The task was to find which of 9 crystals that contain fluorine has a band gap of 6.63 eV, within 0.20 eV. The band gap was calculated for one candidate at a time with MS2 in VASP.

From earlier calculations, the volume per atom was available for every candidate:

| candidate | structure | volume per atom (Å³) |
|---|---|---|
| K2NiF6 | Fm-3m | 14.63 |
| CdF2 | fluorite | 13.18 |
| RbNaBeF4 | P6_3 | 16.34 |
| Na2NiF6 | Fm-3m | 11.72 |
| SnPbF4 | P4/mmm | 16.37 |
| CuBiF4 | R-3m | 13.91 |
| ScF3 | ReO3 type | 16.64 |
| CsRbNa2Be2F8 | P3 | 17.12 |
| RbF | rock salt | 22.66 |

Among crystals that contain fluorine, earlier data showed volume per atom and band gap mostly rising together: a larger volume per atom usually meant a larger band gap. Candidates were picked accordingly.

A first calculation for K2NiF6 returned 2.86 eV.

The value was below the target. CsRbNa2Be2F8 followed, with a larger volume per atom of 17.12 Å³, and yielded 6.76 eV.

This crystal satisfied the criterion, and the search was closed.